The task is to find, among 13 crystals that contain mercury, a crystal with an effective hole mass of 0.30 mₑ, within 0.01 mₑ. Each candidate is calculated in turn with LDA in CP2K 2026.2.

The table below lists the minimum direct gap for every candidate, taken from earlier calculations.

```
candidate   structure  minimum direct gap (eV)
MgZnHgS3         P3m1                     0.73
Zn5HgS6          P3m1                     0.91
MgCdHgS3         P3m1                     0.56
CdHgI4          P-4m2                     1.36
Zn5HgTe6           Cm                     0.96
Zn3HgTe4         Amm2                     0.66
MgHgS2          P-4m2                     0.97
Mg5HgS6          P3m1                     1.23
ZnCd2HgS4          Pm                     0.59
MgCd2HgSe4      I-42m                     0.47
ZnCd2HgTe4         Pm                     0.38
Zn3CdHgS5         R3m                     0.60
Cs2HgSnTe4      I-42m                     1.03
```

In earlier results for crystals that contain mercury, minimum direct gap and effective hole mass mostly rise together: a larger minimum direct gap tends to mean a larger effective hole mass. The first candidate is MgCdHgS3, with an effective hole mass of 0.21 mₑ. Since the result is below the target, we pick a crystal with a larger minimum direct gap, namely MgZnHgS3 (0.73 eV). It gives 0.30 mₑ. With this result within the tolerance, we have found our crystal after two runs in total.